Which of 9 crystals with the Heusler structure has a density of 14.013 g/cm³, within 0.400 g/cm³? The density is calculated with MACE-MPA-0 in MACE, one candidate at a time. Known values of the mean atomic mass for the candidates are as follows.

| candidate | mean atomic mass (u) |
|---|---|
| LuInAu2 | 170.9 |
| Ni2RuGe | 72.8 |
| AlCu2W | 84.5 |
| MnAg2Sn | 97.3 |
| TbGaAg2 | 111.1 |
| Sr2NdIn | 108.6 |
| TiAl2Co | 40.2 |
| LiGa2Pd | 63.2 |
| Au2PdSn | 154.8 |

Among crystals with the Heusler structure, a higher mean atomic mass has in earlier results mostly gone with a higher density. The search makes use of this.

First, MnAg2Sn is calculated, giving 8.617 g/cm³. This is too low, so a crystal with a higher mean atomic mass is taken next: LuInAu2, whose mean atomic mass is 170.9 u. It gives 13.726 g/cm³. The crystal therefore meets the requirement, and the search stops after two runs.